Among 11 crystals that contain tungsten, we want one with a maximum zone-centre phonon frequency without LO shift of 641.25 cm⁻¹, give or take 20.00 cm⁻¹. The calculations use SevenNet-0 in SevenNet and treat one candidate per run. We start from the volume per atom of the candidates, taken from earlier calculations and collected in the table below.

| candidate | volume per atom (Å³) |
|---|---|
| WMo2Si6 (C222) | 13.6 |
| ZrW2N3 (I4/mmm) | 10.9 |
| V2W2Si5Ge3 (Pm) | 13.9 |
| Zr2V2WMo (C2/m) | 17.7 |
| NbW4Mo2 (Cm) | 16.4 |
| NbCrWN3 (Imm2) | 10.3 |
| Rh2W (Cmcm) | 14.6 |
| Ca2WTeO8 (I-4) | 13.7 |
| CoNi3W8 (Pm-3m) | 15.9 |
| NbW3 (P4/mmm) | 16.6 |
| TiVWN3 (P3m1) | 9.7 |

For crystals that contain tungsten, earlier results suggest that the maximum zone-centre phonon frequency without LO shift is mostly lower when the volume per atom is larger. The choice of candidates follows this trend.

The search begins with NbW3, whose maximum zone-centre phonon frequency without LO shift is 176.50 cm⁻¹. Too low, so we choose a smaller volume per atom. The next candidate is ZrW2N3 (10.9 Å³), which gives 638.89 cm⁻¹. That settles it after two runs: this crystal is the one we were looking for.